Finding a crystal with a specified band gap among crystals that contain cadmium

A band gap of 0.68 eV, with a tolerance of 0.07 eV, is to be found among 10 crystals that contain cadmium. Each candidate is calculated separately with PBEsol+D3 in GPAW. Prior to these calculations, the geometries were relaxed using another method, PBE. The mean atomic mass is already known for every candidate and is listed below.

| candidate | structure | mean atomic mass (u) |
|---|---|---|
| CdHgPCl | Pmm2 | 94.86 |
| MgZn2CdO4 | Cm | 41.43 |
| Zn3CdTe2S2 | P-4m2 | 78.48 |
| InCd | Cmmm | 113.61 |
| MgCdS2 | R3m | 50.21 |
| Cd2SeSO8 | Pm | 38.65 |
| Cd2BiCl | R-3m | 117.31 |
| CdSeO4 | Cmcm | 42.56 |
| Al2GaInCd2O8 | Pm | 42.24 |
| InCd | CsCl type | 113.61 |

For crystals that contain cadmium, earlier results show that a higher mean atomic mass mostly goes with a smaller band gap. This was used to guide the choice.

1. The first candidate is CdSeO4, for which a band gap of 1.61 eV is obtained.
2. Too high a value is obtained, so the search moves to a higher mean atomic mass. Zn3CdTe2S2, at 78.48 u, gives 0.71 eV.

This crystal meets the tolerance and is the one that was looked for.